I ask which of 15 crystals that contain tin has a band gap of 1.75 eV, within 0.10 eV, and calculate the band gap one candidate at a time with LDA in GPAW. All structures were relaxed with PBEsol prior to the calculations reported here.

The mean atomic mass is already known for every candidate and is listed below.

```
candidate     structure  mean atomic mass (u)
MnAg2Sn         Heusler                  97.3
SiSnC              C2/m                  52.9
SiGe4SnN8           R3m                  39.2
Ge4Sn2Te3Se3         Cm                  95.6
SnPI                 Cm                  92.2
Si4Ge5Sn2C         P3m1                  60.4
BaZr2SnO6          Amm2                  53.4
Ge4SnTe5             Cm                 104.7
Si3SnO8              P3                  27.6
Ti4GeSnO12           C2                  31.9
Ti2SnPb3O9           Cm                  65.3
Mg2TiSnO6            R3                  31.1
Cs4GeSnCl12        R-3m                  63.8
CuAuSn2           P-31m                 124.5
Ti2SnPb3O9       P4/mmm                  65.3
```

Earlier results for crystals that contain tin show that those with a higher mean atomic mass mostly have a smaller band gap. I use this trend to guide the choice of the next candidate. The first candidate is Ge4SnTe5, for which I obtain 0.34 eV. The result falls short of the target. I therefore choose Ti2SnPb3O9 (P4/mmm), whose mean atomic mass is lower at 65.3 u, and obtain 1.69 eV. The value agrees with 1.75 eV within the tolerance, so this crystal is the answer to the search.